Which of 9 yttrium-doped crystals that contain oxygen has a change in volume per atom of -0.827 %, within 0.200 %? The change in volume per atom is calculated with r2SCAN+rVV10 in the unnamed plane-wave code, one candidate at a time.

Known values of the distance to the site's neighbours, from earlier calculations:

```
candidate  crystal structure                     defect  mean distance to neighbours (Å)
MgVO2                   C2/m  Y-doped, cell of 32 atoms                             2.25
BaTiO3                  P4mm  Y-doped, cell of 40 atoms                             2.75
SrTiO3                I4/mcm  Y-doped, cell of 40 atoms                             2.67
Zn3CdO4                   Cm  Y-doped, cell of 32 atoms                             2.16
WO3                   P4/nmm  Y-doped, cell of 32 atoms                             2.15
BaZrO3                I4/mcm  Y-doped, cell of 40 atoms                             2.21
CaSc2O4                 Cmcm  Y-doped, cell of 42 atoms                             2.33
Mg2Zn5O7                 R3m  Y-doped, cell of 42 atoms                             2.13
ScTaO4                  P2/c  Y-doped, cell of 24 atoms                             2.24
```

For yttrium-doped crystals that contain oxygen, earlier results link a larger distance to the site's neighbours to a smaller change in volume per atom in most cases, which helps pick the next candidate.

1. Y-doped WO3 comes first. Its change in volume per atom is 5.272 %.
2. Too high. Next comes Y-doped BaTiO3, with a larger distance to the site's neighbours of 2.75 Å. Result: -2.004 %.
3. Linear estimate: a distance to the site's neighbours of about 2.65 Å. Nearest remaining candidate: Y-doped SrTiO3, at 2.67 Å. Result: -0.798 %.

That matches -0.827 % within the tolerance. The search stops after three runs.